Which of 10 crystals of space group P4/mmm that contain cobalt has a degree of spin polarisation near the Fermi level of 70.7 %, within 2.0 %? The degree of spin polarisation near the Fermi level is calculated for one candidate at a time, with PBEsol in Quantum ESPRESSO. The volume per atom of each candidate is known from earlier calculations and is listed below.

```
candidate,volume per atom (Å³)
CdCoO2,11.31
Al2CoRh,12.28
SrCoCO2,11.31
Co2IrMo,12.24
FeCo7,10.54
SrCoPO2,13.69
Co2RhRu,11.86
CoNiO2,8.82
FeCo2Pt,11.94
Fe4Co3Ni,11.00
```

Within crystals of space group P4/mmm that contain cobalt, those with a larger volume per atom have mostly shown a lower degree of spin polarisation near the Fermi level in earlier results, and this guides the search. The search begins with Al2CoRh. Its degree of spin polarisation near the Fermi level is 14.6 %. This is too low, so a crystal with a smaller volume per atom is tried next: FeCo7, whose volume per atom is 10.54 Å³. It gives 70.2 %. This is the crystal that was sought, and no further candidates need to be checked.